Matching a set Debye temperature within crystals of two elements

Question: which of 13 crystals of two elements has a Debye temperature of 824.59 K, within 30.00 K? We calculate the Debye temperature with PBE in VASP, one candidate at a time.

Each candidate with its mean atomic mass, which we already have:

| candidate | structure | mean atomic mass (u) |
|---|---|---|
| In2Pt | antifluorite | 141.6 |
| GaP | wurtzite | 50.3 |
| CoCu | WC type | 61.2 |
| Si7Sn | I-42m | 39.4 |
| CuCl | zinc blende | 49.5 |
| WMo | Cmme | 139.9 |
| RuTe2 | Pa-3 | 118.8 |
| VC | rock salt | 31.5 |
| AgIr | P4/nmm | 150.0 |
| CrSi2 | I4/mmm | 36.1 |
| FeSe | NiAs type | 67.4 |
| RuGe | CsCl type | 86.8 |
| CaB6 | Pm-3m | 15.0 |

For crystals of two elements, earlier results point one way: a higher mean atomic mass mostly comes with a lower Debye temperature. The choice of candidate follows this. We start with CaB6, which gives 900.55 K. Above target. Next is VC, with a higher mean atomic mass of 31.5 u. Result: 955.90 K. VC went the wrong way, against the rule of thumb. The mean atomic mass does not decide everything. We continue. Since that is too high, we pick a crystal with a higher mean atomic mass, namely GaP at 50.3 u. It gives 425.28 K. The last two results, on a straight line, point to a mean atomic mass of about 36.2 u. CrSi2 is closest with 36.1 u and gives 835.77 K. That settles it. This crystal is the one looked for.